This search targets a minimum direct gap of 1.62 eV, within 0.03 eV, among 8 films that contain antimony. Each candidate is calculated separately with PBEsol in the unnamed plane-wave code. Previous calculations provide the following values of mean nearest-neighbour distance for the candidates:

| candidate | crystal structure | film | mean nearest-neighbour distance (Å) |
|---|---|---|---|
| Li3SbO4(100) | I4/mmm | 10.4 Å | 1.9803 |
| SrCaSbI(110) | P4/mmm | 6.6 Å | 3.1697 |
| LiSbO3(11-20) | R-3 | 5.2 Å | 1.9436 |
| Al2SbP(11-20) | P3m1 | 10.2 Å | 2.4194 |
| GaInSbAs(11-20) | R3m | 4.3 Å | 2.5225 |
| Al2Ga3SbP4(11-20) | R3m | 7.9 Å | 2.3659 |
| SrCaCd4Sb4(010) | C2/m | 4.7 Å | 2.8912 |
| AlIn4Sb5(010) | Cm | 4.6 Å | 2.7252 |

Earlier results for films that contain antimony show that a larger mean nearest-neighbour distance mostly goes with a smaller minimum direct gap, which guides the choice of candidates.

We start with SrCaSbI(110), which gives 0.80 eV. Since the value lies below the target, we choose Al2Ga3SbP4(11-20), a crystal with a smaller mean nearest-neighbour distance (2.3659 Å). It returns 1.19 eV. The value is too low. Next comes LiSbO3(11-20), with a smaller mean nearest-neighbour distance of 1.9436 Å, giving 1.97 eV. Too high: the next candidate needs a larger mean nearest-neighbour distance. Li3SbO4(100), at 1.9803 Å, yields 1.90 eV. The search ends without a match. The results so far and the guiding rule place the wanted crystal at a mean nearest-neighbour distance between 1.9803 Å and 2.3659 Å, yet no untried candidate lies in that interval. The closest result, 1.90 eV, belongs to Li3SbO4(100).